Which of 11 crystals of space group Pmn2_1 reaches a formation energy of -0.1838 eV/atom, within 0.0300 eV/atom? We compute candidates one by one using PBE+D3(BJ) in VASP. The table lists the volume per atom of every candidate, taken from earlier calculations.

```
candidate	volume per atom (Å³)
BiSbS2I2	29.34
InAuAsCl	23.13
WMoSe3S	19.21
WMoSe4	20.27
GaAlN2	10.96
WS2	17.76
HfMoTe4	25.73
CuSbCl2F2	18.28
Al2PCl	24.28
Sb4Se3S3	25.03
TaBiTe4	30.67
```

Among crystals of space group Pmn2_1, a larger volume per atom mostly goes with a higher formation energy, according to earlier results. The search uses this to pick candidates. First candidate: WMoSe3S. Its formation energy comes out at -0.6948 eV/atom. Since the value is too low, we try BiSbS2I2, which has a larger volume per atom (29.34 Å³). Result: -0.5912 eV/atom. Below target, so a larger volume per atom is next: TaBiTe4 (30.67 Å³) gives -0.1540 eV/atom. That matches -0.1838 eV/atom, and the search ends with this crystal after three runs.